Picking one crystal from crystals of space group Pmm2 that contain oxygen by its effective electron mass

Goal: find which of 11 crystals of space group Pmm2 that contain oxygen has an effective electron mass of 0.63 mₑ, within 0.02 mₑ. The effective electron mass is calculated for one candidate at a time with PBEsol in SIESTA. Geometries come from an earlier relaxation with r2SCAN. Earlier calculations give the band gap of every candidate:

| candidate | band gap (eV) |
|---|---|
| BaSrTi2O6 | 1.920 |
| ZrHfGe2O6 | 1.389 |
| K2NbSbO6 | 0.412 |
| Na2TaNbO6 | 2.036 |
| ZrTiGe2O6 | 1.463 |
| CaSn2PbO6 | 1.086 |
| Ba3HfTi2O9 | 2.094 |
| CaZr2PbO6 | 3.211 |
| NbPb2BiO6 | 1.365 |
| ZrHfPb2O6 | 2.127 |
| ZrSiGe2O6 | 1.597 |

Guide for the choice: in earlier results for crystals of space group Pmm2 that contain oxygen, band gap and effective electron mass mostly rise together, a larger band gap with a larger effective electron mass.

K2NbSbO6 is calculated first and gives 0.23 mₑ.

That is below the target, so the next candidate should have a larger band gap: BaSrTi2O6, whose band gap is 1.920 eV. It gives 0.62 mₑ.

Close enough to 0.63 mₑ, so this crystal is the one looked for.